The task is to find, among 11 crystals of space group Cm that contain phosphorus, a crystal with a shear modulus of 27 GPa, give or take 1 GPa. Calculations with PBE, carried out in the unnamed plane-wave code, are made for one candidate after another.

From earlier calculations, we know the volume per atom of each candidate. The values are collected in the table below.

| candidate | volume per atom (Å³) |
|---|---|
| Al3Ga2InP6 | 21.700 |
| Al5InAs5P | 23.909 |
| AlIn3Sb2P2 | 29.542 |
| Al3GaIn2P6 | 22.581 |
| Al3In3Bi3AsP2 | 30.186 |
| Ga5InP6 | 21.759 |
| AlGa3SbAs2P | 24.420 |
| AlGaIn2P4 | 23.476 |
| Al2Ga3BP6 | 19.089 |
| Al2GaAs2P | 22.627 |
| Ga4In2As3P3 | 23.977 |

Among crystals of space group Cm that contain phosphorus, a larger volume per atom has mostly gone together with a lower shear modulus in earlier results, and the search uses this to decide which candidate to try.

Taking Ga4In2As3P3 first, we obtain 38 GPa.

Being above the target, the result points toward a larger volume per atom, so we calculate AlIn3Sb2P2 (29.542 Å³) and find 27 GPa.

This crystal is therefore the one the search was looking for.